Here the task was to find, among 10 crystals that contain gallium, a crystal with a volume per atom of 34.8 Å³ (tolerance 0.8 Å³). We worked through them one by one with PET-OMat-S calculations in UPET. The table below gave the mean atomic mass of each candidate, known before the search started.

| candidate | mean atomic mass (u) |
|---|---|
| AlGa2As2P (I-4m2) | 58 |
| GaAgO2 (I-42d) | 52 |
| HfVGa4 (Pmmm) | 85 |
| GaAuBi2 (P3m1) | 171 |
| Al3GaIn2P6 (Cm) | 47 |
| Ga5SbAs2P2 (I-4m2) | 68 |
| Ga4InBi5 (R3m) | 144 |
| K3GaS3 (P2_1/c) | 40 |
| MgScGaO4 (R3m) | 29 |
| Al2GaAs3 (Cm) | 58 |

The choice was guided by earlier results for crystals that contain gallium, where those with a higher mean atomic mass mostly also had a larger volume per atom.

The first candidate was GaAgO2, and its volume per atom came out as 14.1 Å³.

To bring the value up, the next pick had a higher mean atomic mass. It was Ga4InBi5, whose mean atomic mass was 144 u, and the result was 35.2 Å³.

That result met the target, and we were done after two runs.